Target: a minimum direct gap of 3.60 eV, within 0.10 eV. The candidates are 15 crystals that contain potassium. Their minimum direct gap is calculated one by one with LAK in VASP 6.6.1. The geometries were not relaxed in these runs. They had been relaxed with r2SCAN before.

The mean atomic mass needs no calculation here. The known values are listed below.

| candidate | structure | mean atomic mass (u) |
|---|---|---|
| KLiSn4Cl10 | I422 | 55 |
| K2S | antifluorite | 37 |
| KLaHf2O6 | Amm2 | 63 |
| KLaZr2O6 | I-42m | 46 |
| K3InCl6 | Fm-3m | 44 |
| KLiTa2O6 | R3m | 50 |
| KMgBi | P4/nmm | 91 |
| KLaHf2O6 | Fm-3m | 63 |
| KBiO2 | R-3m | 70 |
| K2YAuCl6 | Fm-3m | 58 |
| KScHf2O6 | Amm2 | 54 |
| KBrO3 | R3m | 33 |
| KLiSn4I10 | I422 | 112 |
| K2AgSbBr6 | Fm-3m | 79 |
| KHf2BiS6 | P4/mmm | 80 |

The candidates are crystals that contain potassium. For such crystals that contain potassium, earlier results link a higher mean atomic mass with a smaller minimum direct gap in most cases. The choice relies on this link.

The search starts with KLiSn4I10. The result is 1.86 eV.

This lies below the target. The search moves to a lower mean atomic mass. The candidate is KHf2BiS6 (80 u), and it gives 0.82 eV.

With KHf2BiS6, the result drifted away from the target. So the mean atomic mass is only a rough guide. The search goes on. Since the value is below the target, the search moves to a crystal with a lower mean atomic mass, namely KBrO3 (33 u), which gives 4.20 eV.

A linear estimate from the last two results points to a mean atomic mass near 41 u. The closest candidate left is K3InCl6, with 44 u. Its result is 4.65 eV.

Against the rule of thumb, K3InCl6 moved the value away from the target. The mean atomic mass does not settle everything. The search carries on. Since the value exceeds the target, KLaHf2O6 (Fm-3m) is chosen next for its higher mean atomic mass of 63 u. Result: 3.56 eV.

It matches the target of 3.60 eV. The search stops after five runs.